**Identifying a crystal of suitable Young's modulus among crystals of space group R-3m**

The task is to identify which of 10 crystals of space group R-3m reaches a Young's modulus of 80.1 GPa within 10.0 GPa. Calculations with LDA in GPAW treat one candidate at a time.

The following table reports the mean nearest-neighbour distance of each candidate from earlier calculations.

```
candidate  mean nearest-neighbour distance (Å)
NaYS2                                     2.73
C                                         1.41
ScInN2                                    2.24
NaYF4                                     2.21
KScO2                                     2.25
Ba2PI                                     3.26
ScAlN2                                    2.09
LiAlTe2                                   2.81
KLaO2                                     2.52
ScGaN2                                    2.15
```

Among crystals of space group R-3m, a larger mean nearest-neighbour distance mostly goes with a smaller value of Young's modulus, according to earlier results. The search makes use of this.

The search starts with Ba2PI, whose Young's modulus comes out as 43.2 GPa.

The result lies below the target. The search therefore moves to NaYS2, whose mean nearest-neighbour distance is smaller at 2.73 Å, and obtains 85.8 GPa.

The crystal therefore meets the requirement, and no further candidate is examined.